# Target film height of CrPSe4 (single layer) and the corresponding biaxial strain in its plane

The task is to find the biaxial strain in its plane at which the film height of CrPSe4 (single layer) reaches 3.99 Å, to within 0.01 Å. Calculations with PET-OMat-S in UPET are used to answer it. Calculations can only be run at the following settings: -2.4, -1.2, 0, +1.2 and +2.4 %.

A first calculation at 0 % yields 3.93 Å.

The result falls short of the target, but one run cannot show the trend. A second run at −1.2 % gives 3.98 Å.

That is close enough to the target, and the search stops at this point.